Search for a target surface energy among films with (100) faces that contain sulfur

The aim is a crystal among 11 films with (100) faces that contain sulfur whose surface energy is 0.34 J/m², within 0.03 J/m². The surface energy is obtained with r2SCAN+rVV10 in the unnamed code for one candidate after another.

The table lists the mean nearest-neighbour distance of each candidate from earlier calculations.

| candidate | crystal structure | film | mean nearest-neighbour distance (Å) |
|---|---|---|---|
| Mg2AlAgS4(100) | I-42m | 5.7 Å | 2.27 |
| CdSO4(100) | Pmn2_1 | 13.0 Å | 1.60 |
| InAgS2(100) | Pna2_1 | 10.5 Å | 2.44 |
| GaAg2BS4(100) | I-4 | 5.5 Å | 2.09 |
| Li3PS4(100) | I-42m | 8.3 Å | 2.15 |
| Bi2SO2(100) | Pnnm | 5.7 Å | 2.28 |
| CuSbS2(100) | Pnma | 15.0 Å | 2.33 |
| Cu2GeSe2S(100) | Cmc2_1 | 17.3 Å | 2.28 |
| AlCu2BS4(100) | I-4 | 10.1 Å | 2.03 |
| InTlS2(100) | I4/mcm | 3.9 Å | 2.67 |
| Pb7SeS6(100) | C2/m | 8.6 Å | 2.72 |

Earlier results for films with (100) faces that contain sulfur show that those with a larger mean nearest-neighbour distance mostly have a lower surface energy. This trend guided the choice of candidates.

For Li3PS4(100), the first candidate, the surface energy comes out as 0.65 J/m².

Since the value is above the target, InAgS2(100) is chosen for its larger mean nearest-neighbour distance of 2.44 Å. Its result is 0.55 J/m².

The result exceeds the target. InTlS2(100), whose mean nearest-neighbour distance is larger at 2.67 Å, follows and gives 0.36 J/m².

This crystal satisfies the target, and no further candidates are needed.